**Crystals of space group P4mm: identification of a crystal with a specified minimum direct gap**

One candidate at a time, PBE calculations in ABINIT are used to find which of 14 crystals of space group P4mm reaches a minimum direct gap of 2.901 eV, to within 0.100 eV. Earlier calculations give the formation energy of all candidates. They are collected in the following table.

| candidate | formation energy (eV/atom) |
|---|---|
| CaTi2PbO6 | -2.698 |
| TiSnPb2O6 | -1.807 |
| BaSc2Si2 | -0.358 |
| Li2TaNbO6 | -2.566 |
| KNbSO2 | -1.988 |
| NaSn2BiO6 | -1.379 |
| CsRbICl | -1.799 |
| YSc2InN4 | -1.268 |
| K2TaNbO6 | -2.578 |
| NaTi2BiO6 | -2.403 |
| ZrTiGe2O6 | -2.197 |
| Ca2ZrTiO6 | -3.125 |
| Na2TaNbO6 | -2.550 |
| SrSc2Si2 | -0.325 |

In earlier results for crystals of space group P4mm, the minimum direct gap is mostly smaller where the formation energy is higher. This was taken as a guide for the search among crystals of space group P4mm.

For Li2TaNbO6, taken first, the minimum direct gap is found to be 2.675 eV. Since the result is too low, CaTi2PbO6 follows, its formation energy being lower at -2.698 eV/atom. It gives 2.975 eV. CaTi2PbO6 meets the target with 2.975 eV, after two runs.